There are 11 films that contain tin to choose from. We want one with a surface energy of 1.5 J/m², give or take 0.1 J/m². We calculate one candidate at a time with PBEsol in VASP 6.6.1.

The following table gives the mean nearest-neighbour distance of every candidate, taken from earlier calculations.

```
candidate          crystal structure    film  mean nearest-neighbour distance (Å)
Ru2SnSeS2(010)                    Pc  18.1 Å                                 2.34
SnPbSeS(11-20)                   R3m   6.3 Å                                 2.64
Sn2Sb2Te5(010)                    Cm   9.3 Å                                 2.94
SiSn(11-20)                NiAs type   5.7 Å                                 2.72
CoCuSn(11-20)               P6_3/mmc   6.4 Å                                 2.56
SnPb4Te4Se(11-20)                R3m   4.5 Å                                 2.94
SnSiO4(100)                      I-4   8.0 Å                                 1.68
GeSnTeS(11-20)                   R3m   8.2 Å                                 2.57
ZnIrRuSn(110)                   P4mm   4.4 Å                                 2.60
PbSnS2(110)                   P4/mmm   8.7 Å                                 2.80
SnO2(110)                   I4_1/amd   4.3 Å                                 1.98
```

Earlier results for films that contain tin show a trend. Those with a larger mean nearest-neighbour distance mostly have a lower surface energy. I used this to choose the next candidate.

Our first candidate is PbSnS2(110), with a calculated surface energy of 0.3 J/m². This is too low. So we pick a crystal with a smaller mean nearest-neighbour distance: SnO2(110), with 1.98 Å. It gives 1.5 J/m². The target is met by SnO2(110), at 1.5 J/m². In total we made two runs.